The strain along [100] under uniaxial stress at which the density of Zr2HfCo6Si6 (C2/m) equals 7.279 g/cm³ within 0.005 g/cm³ is sought. Calculations are carried out with PBE in VASP. Only the settings -1.5, -0.75, 0, +0.75 and +1.5 % are available for runs.

Starting at 0 %, the first result is 7.255 g/cm³.

The next setting is -0.75 %, since the value so far is too low and stretching a crystal usually lowers its density. The run with -0.75 % returns 7.279 g/cm³.

The search therefore ends, the target of 7.279 g/cm³ having been reached within the tolerance after two runs.